Using UPET 0.3.1 with PET-OMat-S, we locate the biaxial strain in the (001) plane at which ZrTiO4 (I-4m2) reaches a mean nearest-neighbour distance of 2.0131 Å to within 0.0009 Å. The available settings are limited to 0, +1.5, +3 and +4.5 %.

The search begins at 0 %, which gives 2.0014 Å. So far the result is too low. From physics, stretching a crystal usually moves its atoms apart. This points to +3 %, and the run gives 2.0126 Å. This value is within the tolerance, which ends the search.